We searched for the biaxial strain in the (100) plane that brings the density of TaMo3TeS7 (Cm) to 6.03 g/cm³ within 0.01 g/cm³, calculating each setting with r2SCAN+D3(BJ) in VASP 6.6.1. The available runs are restricted to -1.5, -1, -0.5 and 0 %, and intermediate settings were not computed.

The first run, at 0 %, gives 5.92 g/cm³. The value so far is too low, and since stretching a crystal usually lowers its density, the next run moved to -0.5 %, which gave 5.97 g/cm³. A linear estimate from the last two runs points to about -1.10 %. We used -1 %, as near to this as possible, and found 6.02 g/cm³. The target, 6.03 g/cm³, is thus reached within the tolerance after three runs, and the search ends.

All of these runs are collected in the following table in the order in which they were carried out.

```
strain (%)  density (g/cm³)
0                      5.92
-0.5                   5.97
-1                     6.02
```